# The biaxial strain in the (0001) plane at which Si7Ge (R3m) reaches a given volume per atom

To find the biaxial strain in the (0001) plane at which Si7Ge (R3m) has a volume per atom of 19.896 Å³ (within 0.040 Å³), calculations were run with PBEsol using VASP. Within this data set, results can only be looked up at -2.25, -1.5, -0.75 and 0 %.

The first setting tried is -0.75 %, and the result is 20.118 Å³. We know that stretching a crystal usually gives it more volume. With the value so far too high, the next run is placed at -2.25 %. It gives 19.654 Å³. A straight line through the last two runs reaches the target at about -1.47 %. The nearest available setting is -1.5 %, which gives 19.884 Å³. This meets the target of 19.896 Å³ within the tolerance. The search took three runs in total.

Below, the runs described in this section are gathered in one table, kept in the order in which they were made.

| strain (%) | volume per atom (Å³) |
|---|---|
| -0.75 | 20.118 |
| -2.25 | 19.654 |
| -1.5 | 19.884 |